Calculations with PBEsol in the unnamed plane-wave code are used to find the biaxial strain in the (010) plane at which the volume per atom of Ga2InAs3 (Imm2) comes to 24.714 Å³, within 0.030 Å³. For this question the available settings are -0.5, 0, +0.5 and +1 %. No other values can be computed.

A first run is made at 0 %. It gives 24.376 Å³.

It is known that stretching a crystal usually gives it more volume. As the value obtained so far is too low, the search moves to +0.5 %, and the result there is 24.550 Å³.

Following a straight line through the last two runs, the target lies near +0.97 %. The next run uses +1 %, the nearest setting, and gives 24.721 Å³.

This is close enough to the target to fall within the tolerance, and the search finishes with three runs.